Which of the crystals with the rock-salt structure reaches the wanted Debye temperature

The aim here is to find which of 8 crystals with the rock-salt structure has a Debye temperature of 333.8 K within 20.0 K, calculating the Debye temperature with HSE06 in the unnamed plane-wave code for one candidate at a time. Known from earlier work, the volume per atom of each candidate appears in the table below.

| candidate | volume per atom (Å³) |
|---|---|
| GaN | 9.32 |
| TaB | 11.98 |
| MgSe | 20.40 |
| ZrC | 12.90 |
| TaC | 11.01 |
| CdS | 20.27 |
| PbS | 26.58 |
| MgTe | 26.06 |

For crystals with the rock-salt structure, previous results indicate that the Debye temperature is mostly lower when the volume per atom is larger, and the search made use of this. The first candidate is ZrC, whose Debye temperature comes out as 734.2 K. To bring the value down, the search moves to a larger volume per atom and takes MgTe (26.06 Å³), which gives 293.2 K. To raise the value, the search moves to a smaller volume per atom and takes MgSe (20.40 Å³), which gives 396.5 K. Taken together, the results so far and the rule guiding the search place the sought crystal at a volume per atom between 20.40 Å³ and 26.06 Å³. None of the untried candidates falls in that interval, so the search ends here without a match. The nearest result was that of MgTe, at 293.2 K.